Among 13 crystals that contain cobalt, we look for a density of 16.3 g/cm³, within 0.3 g/cm³, and run PBEsol in Quantum ESPRESSO 7.5 on one candidate at a time.

The known mean atomic mass of all candidates appears in the table below.

```
candidate            structure  mean atomic mass (u)
FeCo3Pt4                 P-4m2                 126.6
CoRuSi4                 P4/mmm                  45.4
Co6WMo                  P4/mmm                  79.2
Cs2CoAgF6                Fm-3m                  54.7
Al8Co3Cu3Rh2              Pmm2                  49.3
CoGe                      Pnma                  65.8
RbCoF3        cubic perovskite                  40.3
ZnCoO3                     R-3                  34.5
CoSbS                   Pmn2_1                  70.9
LaCo5                   P6/mmm                  72.3
Co3Pd3Si2                 Pmmm                  69.0
Na2AlCoO4                 C2/m                  24.5
SrCoAsO2                P4/mmm                  50.7
```

The search draws on earlier results for crystals that contain cobalt, in which the density is mostly higher where the mean atomic mass is higher. Our first calculation, on Co6WMo, returns 11.8 g/cm³. Since the value lies below the target, we choose a higher mean atomic mass and calculate FeCo3Pt4 (126.6 u), which gives 16.1 g/cm³. It is the crystal the search is after, so no further candidate is checked.